Choosing the pressure for a target lattice parameter c in MgTiO3 (R-3)

This section looks for the pressure that brings the lattice parameter c of MgTiO3 (R-3) to 13.766 Å within 0.010 Å. Each run is a PBE calculation in GPAW. Calculations are limited to this set: 0, 2.5, 5 and 7.5 GPa.

We start at 0 GPa and get 14.030 Å. We know that pressure usually shortens the lattice parameters. With the current value too high, that points towards 5 GPa, and the run there gives 13.849 Å. A straight line through the last two runs reaches the target at about 7.3 GPa. The nearest setting available is 7.5 GPa, which gives 13.765 Å. The result lies within the tolerance, which completes the search.